Target: a minimum direct gap of 1.315 eV within 0.030 eV. Candidates: 11 sheets that contain selenium. Calculations: rVV10, the unnamed code, one at a time. The mean nearest-neighbour distance of each candidate is known from earlier calculations:

| candidate | form | mean nearest-neighbour distance (Å) |
|---|---|---|
| PtSnSe4 | 4 layers | 2.6084 |
| Al2Se5 | 4 layers | 2.4511 |
| GeSe | 4 layers | 2.6062 |
| Sn3TeSe8 | single layer | 2.7828 |
| Mo5Te2Se8 | single layer | 2.5897 |
| SnBiSbSe4 | 2 layers | 2.9421 |
| Cd2AsPSe6 | 4 layers | 2.4132 |
| Sn3Se3S | single layer | 2.6972 |
| MgPSe3 | single layer | 2.3430 |
| GaIn5Se6 | 2 layers | 2.6477 |
| WMoSe4 | single layer | 2.5680 |

The choice is guided by earlier results for sheets that contain selenium, in which those with a larger mean nearest-neighbour distance mostly have a smaller minimum direct gap.

First, SnBiSbSe4. Result: 0.334 eV. Since the last result is too low, the next candidate has a smaller mean nearest-neighbour distance: WMoSe4, at 2.5680 Å, giving 1.419 eV. The last two results, joined by a straight line, place the target near a mean nearest-neighbour distance of 2.6039 Å. GeSe, with 2.6062 Å, comes nearest and gives 0.970 eV. The linear estimate for the mean nearest-neighbour distance is about 2.5768 Å, and of the remaining candidates Mo5Te2Se8 comes nearest, with 2.5897 Å. It gives 1.307 eV. Mo5Te2Se8 meets the target with 1.307 eV, after four runs.